For TaSe2 (P6_3/mmc), the strain along [11-20] under uniaxial stress is changed until the mean nearest-neighbour distance comes to 2.5860 Å, within 0.0009 Å. Method: r2SCAN+D3(BJ). Program: the unnamed code. Runs are available only at -3, -2, -1 and 0 %.

The search starts at 0 %. The result is 2.5914 Å.

The value is too high, and stretching a crystal usually moves its atoms apart. So -2 % comes next. It gives 2.5798 Å.

By a straight line through the last two results, the target lies near -0.9 %. So the next run is at -1 %. It gives 2.5855 Å.

This is within the tolerance. The search ends.